The film height of MoTe2 (single layer) should come to 4.062 Å, within 0.007 Å. The question is which biaxial strain in its plane achieves this, and PBEsol calculations in GPAW settle it. The calculations could be run only at -3, -1.5, 0, +1.5 and +3 %.

A first run at 0 % returns 4.101 Å.
Too high, then. One point alone does not reveal the direction, so the next run is at +3 %. It returns 4.029 Å.
By a linear estimate, the target lies near +1.6 %. The next run uses the closest setting, +1.5 %. It returns 4.065 Å.
This result is close enough to the target of 4.062 Å. The search is over after three runs.

All of the calculations described so far appear below. They are listed in the order they were run.

```
strain (%)  height (Å)
0                4.101
3                4.029
1.5              4.065
```